Which of these 13 crystals that contain zinc has a transverse speed of sound of 2.932 km/s, within 0.060 km/s? We find out by calculating transverse speed of sound for one candidate after another with r2SCAN in the unnamed plane-wave code.

What we do know up front is the mean atomic mass of every candidate:

```
candidate,structure,mean atomic mass (u)
ZnCdO2,P-4m2,52.45
Mg3ZnIn2,P-62m,61.32
Mg3Zn2Hg3Se8,Cmm2,89.83
La4MgZn3,Im-3m,97.01
Zn3HgSe4,Cm,89.08
MgZnSe2,P3m1,61.91
Zn2AlAgTe4,I-42m,97.00
ZnGaAu,half-Heusler,110.69
Zn4TeSe3,P3m1,78.25
ZnGaCuS3,Cm,49.14
LaZnSbO,P4/nmm,85.51
K2ZnCdP2,P-6m2,52.99
ZnS,R3m,48.72
```

So to pick the next candidate, we lean on what earlier results show for crystals that contain zinc: those with a higher mean atomic mass mostly have a lower transverse speed of sound.

1. First up is MgZnSe2: 2.264 km/s.
2. Since the result is below the target, we pick ZnS with its lower mean atomic mass of 48.72 u. That gives 2.928 km/s.

This one meets the target of 2.932 km/s within the tolerance, which makes it the crystal we were after.